# Finding a desired ionisation energy among films with (10-10) faces

We search 10 films with (10-10) faces for an ionisation energy of 6.69 eV. The tolerance is 0.09 eV. Candidates are calculated one after the other with PBE0@PBE in GPAW. The crystal structures were relaxed with PBEsol beforehand.

Earlier calculations provide the following values of band gap.

```
candidate	crystal structure	film	band gap (eV)
AlGa2N3(10-10)	–	8 Å, Al at the surface	3.7
Ga3AsP2(10-10)	–	10 Å, As at the surface	2.3
YF3(10-10)	P-3m1	6.8 Å	10.1
Rb2LiRhCl6(10-10)	P-3m1	11.9 Å	4.2
MgS(10-10)	P6_3mc	3.5 Å	5.3
Sr2MgH6(10-10)	P-3m1	9.4 Å	3.1
CsMgCl3(10-10)	P6_3/mmc	18.7 Å	7.2
CdS(10-10)	wurtzite	10.7 Å	3.1
Cd4TeSe3(10-10)	–	15 Å, Te at the surface	2.0
AlP(10-10)	wurtzite	10.0 Å	3.2
```

The choice follows a trend from earlier results for films with (10-10) faces: where the band gap is larger, the ionisation energy is mostly higher.

We start with YF3(10-10). It gives 11.13 eV. Too high, so a crystal with a smaller band gap is tried: Rb2LiRhCl6(10-10), at 4.2 eV, which gives 6.80 eV. A linear estimate from the last two results points to a band gap near 4.1 eV. The closest remaining candidate is AlGa2N3(10-10) (3.7 eV). Its result is 6.71 eV. This crystal is the one sought, and the search stops.